This section identifies which of 9 crystals of space group P4/mmm that contain ruthenium has a Fermi velocity of 3.87 ×10⁵ m/s, within 0.06 ×10⁵ m/s. The Fermi velocity is calculated for one candidate at a time with PBEsol in Elk. The crystal structures were relaxed beforehand with r2SCAN. The candidates and their previously known mean atomic mass are as follows.

```
candidate,mean atomic mass (u)
Co2RuMo,78.72
TaAlRu2,102.52
Nb2CuRu,87.61
TaNbRu2,119.00
Ru2WMo,120.48
Nb2PtRu,120.49
TaCo2Ru,99.97
TiTaRu2,107.74
NbCo2Ru,77.96
```

The choice of candidates rests on a trend seen in earlier results for crystals of space group P4/mmm that contain ruthenium, where a higher mean atomic mass mostly comes with a higher Fermi velocity.

The search begins with Nb2CuRu, whose Fermi velocity comes out as 3.04 ×10⁵ m/s. As the result falls short of the target, the next candidate has a higher mean atomic mass. This is TiTaRu2, at 107.74 u, which gives 3.21 ×10⁵ m/s. This is too low, so a crystal with a higher mean atomic mass is taken next: Nb2PtRu, whose mean atomic mass is 120.49 u. It gives 4.41 ×10⁵ m/s. By a linear estimate, the target corresponds to a mean atomic mass of about 114.75 u. TaNbRu2, whose mean atomic mass of 119.00 u is nearest among the remaining candidates, yields 3.86 ×10⁵ m/s. With its result inside the tolerance, this crystal is the one sought, and no further candidates are examined.